# Pressure and the lattice parameter a of Ta2O5 (Cmmm)

The task is to find the pressure that brings the lattice parameter a of Ta2O5 (Cmmm) to 3.811 Å. A deviation of up to 0.002 Å is accepted. We use LDA in Quantum ESPRESSO. The calculations can be done at 0, 1.5, 3, 4.5 and 6 GPa only.

The first run, at 3 GPa, gives 3.801 Å.

The current result is too low. Because pressure usually shortens the lattice parameters, the search turned to 1.5 GPa, which gave 3.810 Å.

The value falls within the tolerance. The search took two runs in all.